Calculations in MACE with MACE-MPA-0 give the maximum zone-centre phonon frequency without LO shift of one candidate at a time. The search covers 11 crystals that contain sulfur. The target is 941 cm⁻¹, within 10 cm⁻¹. The volume per atom of every candidate is known from earlier calculations. Here they are.

```
candidate    structure  volume per atom (Å³)
Ge4TeSeS2        I-4m2                22.612
Y3Sb2S           P-3m1                26.960
NaMgAlS3          C2/c                21.453
MgZn5Se3S3          Pm                22.471
Tl2SnBiAsS6         P3                27.927
LaGdSO2           P3m1                18.638
NaLiMn2S4           Pm                21.905
WSO6              Cmmm                12.485
Li2MgSnS4           Pc                22.808
Be3HgTe2S2         R3m                21.719
SrCoSO            Cmcm                17.731
```

For crystals that contain sulfur, earlier results help. When the volume per atom is larger, the maximum zone-centre phonon frequency without LO shift is mostly lower. The choice follows this trend.

1. For NaMgAlS3, the first candidate, the calculation gives 522 cm⁻¹.
2. Below target, so the search turns to a smaller volume per atom. SrCoSO has 17.731 Å³ and gives 308 cm⁻¹.
3. The result for SrCoSO moved away from the target. The rule of thumb failed here. Volume per atom is not all that counts. The search goes on. To raise the result, we select WSO6, with a smaller volume per atom of 12.485 Å³. Its value is 945 cm⁻¹.

That is close enough to 941 cm⁻¹. The search ends after three runs.